Using PBE in VASP, we look for the pressure at which CaOsSeO2 (P4/mmm) has a mean nearest-neighbour distance of 2.2376 Å, give or take 0.0030 Å. We can only run the calculation at 0, 3, 6, 9 and 12 GPa.

At 12 GPa, the first run gives 2.2108 Å. With the value too low at this point, the physics helps: pressure usually brings the atoms closer together. Following that, the next setting is 6 GPa, which gave 2.2397 Å. That is inside the tolerance for a target of 2.2376 Å, so we stop after two runs. Between the runs, an interpolation puts exactly 2.2376 Å at roughly 6.44 GPa.